Using VASP 6.6.1 with r2SCAN, I determine at which biaxial strain in its plane the mean nearest-neighbour distance of GaTe (single layer) is 2.5565 Å, to within 0.0010 Å. I can run the calculations only at the following settings: -2, -1, 0, +1 and +2 %.

I begin with a run at +2 % and obtain 2.5684 Å.

The result so far is too high. Since stretching a crystal usually moves its atoms apart, I move to +1 %, which gives 2.5609 Å.

A straight line through the last two runs reaches the target at about +0.4 %. The nearest available setting is 0 %, which gives 2.5536 Å.

I stop here with no setting inside the tolerance. The results for the adjacent settings 0 % and +1 % lie on either side of 2.5565 Å. Of these, 0 % comes closer, at 2.5536 Å. Interpolating linearly between them, I would expect the target at about +0.4 %.

All runs described so far are summarized below in the order in which I carried them out.

```
strain (%)	mean nearest-neighbour distance (Å)
2	2.5684
1	2.5609
0	2.5536
```